**How a crystal with a target maximum zone-centre phonon frequency without LO shift is picked out from crystals of space group R3m that contain sulfur**

The question is which of 12 crystals of space group R3m that contain sulfur has a maximum zone-centre phonon frequency without LO shift of 293.8 cm⁻¹, within 9.0 cm⁻¹. It is answered by calculating the maximum zone-centre phonon frequency without LO shift of the candidates one by one, with PET-OMat-S in UPET.

Each candidate has a known mean atomic mass, and these values are listed in the following table.

```
candidate   mean atomic mass (u)
AlTlSeS                     85.6
CrCuS2                      44.9
MnCdS2                      57.9
Mg2Zn3SeS4                  45.2
ZnCuTeS                     72.1
CaAlSbS                     55.2
CuSbS2                      62.4
Zn7Se3S4                    58.8
Cu5SeS4                     52.5
BeCdSeS                     58.1
Al3Fe3S4O4                  31.5
Mg5TeSeS3                   42.4
```

Among crystals of space group R3m that contain sulfur, a higher mean atomic mass has mostly been found together with a lower maximum zone-centre phonon frequency without LO shift in earlier results. The search is guided by this rule.

The calculation is first made for Cu5SeS4, giving 315.7 cm⁻¹. This result is too high, so a crystal with a higher mean atomic mass is chosen next: MnCdS2, whose mean atomic mass is 57.9 u. It gives 295.0 cm⁻¹. With this crystal the target is reached, so no further candidates need to be calculated.